**Which of the crystals that contain aluminium has the band gap I was after**

To find which of 12 crystals that contain aluminium reaches a band gap of 2.683 eV (within 0.090 eV), I ran r2SCAN in VASP on one candidate after another. These are the candidates and their mean atomic mass, which I already had.

```
candidate,structure,mean atomic mass (u)
Al2InBiP2,Cm,73.29
Al3Ga2In2As7,I-4m2,69.61
Sc2AlAg3O6,C2/m,44.71
AlInS3,R-3,47.60
AlGaAg2O4,P-6m2,47.06
AlIn3As4,Pm,83.89
Sc3Al3GaBN8,Pm,25.53
AlTlSbP,P3m1,96.02
Al5GaSb2As4,Pmm2,62.32
AlIn5Sb4AsN,Pm,98.09
AlGa2InP4,P-4m2,50.64
Mg2AlGaAu4,P-3m1,116.65
```

Earlier results for crystals that contain aluminium suggest that the band gap is mostly smaller when the mean atomic mass is higher. That guided my choice.

1. The first candidate is AlGa2InP4, and its band gap comes out as 1.737 eV.
2. That is too low. The next candidate has a lower mean atomic mass. It is Sc3Al3GaBN8, at 25.53 u, and it gives 2.719 eV.

So this is the crystal I was looking for.